Finding the biaxial strain in the (001) plane that gives K2S3 (Cmc2_1) the wanted strain normal to the plane

For K2S3 (Cmc2_1), the task is to tune the biaxial strain in the (001) plane until the strain normal to the plane is −1.593 % to within 0.200 %. The calculations were done with WC in SIESTA. For reference, the setup only allows runs at -3, -1.5, +1.5 and +3 %.

I started at −3 % and got 2.978 %. The current value is too high, and a crystal that is stretched in a plane usually gets thinner across it. That makes +1.5 % the sensible next step. It gave −1.053 %. Right direction, not enough distance. Going further to +3 % gives −1.942 %. The target of −1.593 % falls between the results for +1.5 % and +3 %, two neighbouring settings, yet neither one is close enough. +3 % comes nearest at −1.942 %. Interpolating linearly between them puts the target at roughly +2.4 %.